Picking out one of the crystals of space group P-4m2 that contain germanium with a given minimum direct gap

Which of these 10 crystals of space group P-4m2 that contain germanium has a minimum direct gap of 0.886 eV, give or take 0.040 eV? We go through them one by one, computing the minimum direct gap with PBE in GPAW. To start with, this is the volume per atom of each candidate from earlier calculations:

```
candidate   volume per atom (Å³)
Si7Ge                      20.89
TiGeO4                     10.24
Hf2TiGeO8                  10.83
Si5Ge6Sn                   23.23
GeC3                        8.77
Si7Ge8Sn                   22.95
Ti2Pt2SiGe                 17.50
SiGe3                      22.98
Zr2HfGeO8                  11.22
Si3Ge                      21.27
```

We lean on earlier results for crystals of space group P-4m2 that contain germanium here, which show that those with a larger volume per atom mostly have a smaller minimum direct gap.

The first candidate is Si5Ge6Sn, with a minimum direct gap of 0.341 eV. We're below the target, so we pick Ti2Pt2SiGe, whose volume per atom of 17.50 Å³ is smaller. That gives 0.871 eV. So this is the crystal we were looking for.